## Screening of crystals that contain silver for elastic constant C33

Which of 12 crystals that contain silver has an elastic constant C33 of 283.3 GPa, within 10.0 GPa? To answer this, the elastic constant C33 is calculated for one candidate at a time with PET-MAD-S 1.6 in UPET 0.3.1. Values of the formation energy, taken from earlier calculations, are shown for every candidate in the table.

\begin{tabular}{lrr}
\hline
candidate & structure & formation energy (eV/atom) \\
\hline
Ca3Ag3AsP2 & P-62m & -0.89 \\
LiAl2AgSe4 & I-4 & -1.01 \\
Sc2AgSiN4 & P-6m2 & -0.90 \\
Ag2SnBi & P-6m2 & 0.20 \\
Ag3Bi2PSe6 & P-3m1 & -0.17 \\
AgIrRuMo & P3m1 & 0.19 \\
InAgCl2 & R-3m & -0.76 \\
Y3AgAs2Te2 & P-4m2 & -1.12 \\
SrAgSi3 & I4mm & -0.18 \\
CuAgRhIr & P3m1 & 0.14 \\
Ag4AsH & R-3m & 0.27 \\
Li4AgCl5 & I4/mmm & -1.78 \\
\hline
\end{tabular}

Guided by earlier results for crystals that contain silver, in which a higher formation energy mostly came with a higher elastic constant C33, the search picks its candidates accordingly.

The search starts with AgIrRuMo, whose elastic constant C33 is found to be 338.5 GPa.

Because the last result is too high, Ag3Bi2PSe6 is chosen next for its lower formation energy, −0.17 eV/atom. It yields 77.3 GPa.

According to a linear estimate from the last two results, the target corresponds to a formation energy of about 0.11 eV/atom. The nearest remaining candidate is CuAgRhIr, at 0.14 eV/atom, which yields 282.0 GPa.

Since its value falls within the tolerance, this crystal is the one sought.